At what strain along [0001] under uniaxial stress does SiC (wurtzite) reach a minimum direct gap of 4.930 eV, within 0.006 eV? I worked it out with G0W0@PBE calculations in ABINIT 10.8.3. The crystal structures come from a prior r2SCAN relaxation. Keep in mind that I can only compute at -1.5, -1, -0.5 and 0 %.

My first run was at -1 %, which gives 4.876 eV. The value is below the target, and with a single point I can't tell the direction, so I tried -1.5 % next, which gives 4.840 eV. That moves the value the wrong way, so I went to -0.5 % instead. The result is 4.910 eV. Linearly, the last two runs point to about -0.21 %. I used 0 %, the nearest available setting, which comes out at 4.942 eV. Between the neighbouring settings -0.5 % and 0 %, the result crosses 4.930 eV, yet both miss the tolerance. The best I have is 0 %, at 4.942 eV. If you draw a straight line between the two, it reaches 4.930 eV at about -0.19 %.